## Which biaxial strain in the (001) plane brings MgS (rock salt) to the wanted isotopically pure lattice thermal conductivity at 300 K?

Our target is an isotopically pure lattice thermal conductivity at 300 K of 26 W/(m K) for MgS (rock salt), within 1 W/(m K). We vary the biaxial strain in the (001) plane and calculate each setting with PBEsol in VASP. At present the workflow accepts just the settings -3, -1.5, 0, +1.5 and +3 %.

The first result is 19 W/(m K), at 0 %.

Since the value is too low and one point gives no direction, we make a second run at +3 %. It yields 11 W/(m K).

A linear estimate from the last two runs puts the target near −2.6 %. We run the nearest available setting, −3 %, and get 26 W/(m K).

The result matches 26 W/(m K) within the tolerance, and the search stops after three runs.